A target volume per atom of 10.24 Å³, with a tolerance of 0.02 Å³, is set for W2Mo5N7 (P-6m2). The required biaxial strain in the (0001) plane is located by calculations with SevenNet-0 in SevenNet 0.13.0. Runs are possible only at the following settings: -2.25, -1.5, -0.75 and 0 %.

At −0.75 %, a value of 10.20 Å³ is obtained in the first run.

The value obtained so far is too low. Since stretching a crystal usually gives it more volume, 0 % was run next, and 10.30 Å³ was obtained.

Between the adjacent settings −0.75 % and 0 % the result passes 10.24 Å³, but neither run is within the tolerance. The search therefore ends with no setting found. 10.20 Å³, for −0.75 %, is the closest value, and a straight line between the two results reaches 10.24 Å³ at about −0.45 %.